The task is to find, among 9 crystals of space group P4/nmm, one with a shear modulus of 112.01 GPa, within 3.00 GPa. Candidates are calculated one by one with PET-OMAD-S in UPET.

For each candidate, the mean nearest-neighbour distance is known from earlier calculations. The table shows these values.

| candidate | mean nearest-neighbour distance (Å) |
|---|---|
| ScInN2 | 2.2238 |
| RbMgBi | 3.2419 |
| KMgBi | 3.2037 |
| HfGeS | 2.6245 |
| CsMgBi | 3.2760 |
| ZrSiS | 2.5861 |
| CaZnAsF | 2.4414 |
| NaMgBi | 3.0530 |
| SrAgTeF | 2.6852 |

The choice is guided by earlier results. For crystals of space group P4/nmm, a larger mean nearest-neighbour distance mostly means a lower shear modulus.

The first candidate is RbMgBi. Its shear modulus comes out at 11.14 GPa.

Since the result is too low, the next choice is ScInN2, with a smaller mean nearest-neighbour distance of 2.2238 Å. The calculation gives 112.46 GPa.

Its result meets the target of 112.01 GPa. This crystal is the answer.